The minimum direct gap of MgI2 (CdI2 type) depends on the number of layers. Runs with r2SCAN+D3(BJ) in VASP 6.6.1 are used to find where it comes to 4.663 eV, within 0.005 eV. Runs can only be done at 1, 2, 3 and 4 layers. Nothing in between is available.

The first run, at 3 layers, gives 4.640 eV. The value is below the target. To find the direction, a second run is made at 4 layers, giving 4.627 eV.

The last step went the wrong way, so the next run is at 2 layers, on the other side. It gives 4.662 eV. This lies within the tolerance, and the search ends.